Which of these 10 crystals that contain arsenic has a bulk modulus of 185 GPa, within 2 GPa? The bulk modulus is calculated with PET-MAD-S 1.6 in UPET 0.3.1, one candidate at a time. Earlier calculations already give the volume per atom for every candidate, as listed here.

| candidate | structure | volume per atom (Å³) |
|---|---|---|
| CdSiAs2 | R3m | 25.0 |
| GaIn2As3 | P3m1 | 26.6 |
| Lu2Sc2AsP3 | I4/mmm | 20.3 |
| Ga2InB3As2P4 | P1 | 17.2 |
| BaAsH | R3m | 26.0 |
| GaIn2As2N | I-4m2 | 21.8 |
| In4As3P | Pmm2 | 27.7 |
| Zr2Hf2AsC3 | R-3m | 14.4 |
| Al8Sb3AsP4 | R3m | 24.0 |
| MgIn2SnAs4 | P1 | 28.1 |

In earlier results for crystals that contain arsenic, the ones with a larger volume per atom mostly had a lower bulk modulus. This serves as a guide for the search.

The search starts with CdSiAs2, which gives 58 GPa. The value falls short, so the search turns to Zr2Hf2AsC3, whose volume per atom is smaller at 14.4 Å³. Its result is 185 GPa. That matches 185 GPa within the tolerance, so this crystal is the one sought, found after two runs.